For GaInO3 (C2/m), the pressure giving a minimum direct gap of 1.612 eV, within 0.020 eV, was sought. The runs used PBE in Quantum ESPRESSO. Runs were available for 0, 2.5, 5 and 10 GPa, and only for these.

A first run was made at 5 GPa. It gave 1.715 eV. The first value exceeded the target, and a second run at 2.5 GPa was needed to find the direction. It gave 1.601 eV. The search ended here, since the result was within the tolerance.